**Search over strain along [0001] under uniaxial stress for a target transverse strain in Al4SbP3 (R3m)**

This record follows a search for the strain along [0001] under uniaxial stress that brings the transverse strain of Al4SbP3 (R3m) to -0.42 %, within 0.04 %. All runs used PBE in VASP. Calculations are available only at the following settings: -2, -1, +1 and +2 %.

The search begins with a run at -2 %. The result is 0.42 %. The value so far is too high. Since a crystal that is stretched in one direction usually shrinks across it, the next run moves to +1 %, which gives -0.20 %. A straight line through the last two runs reaches the target at about +2.1 %. The nearest setting available is +2 %, which gives -0.39 %. The result lies within the tolerance, and no further runs are needed.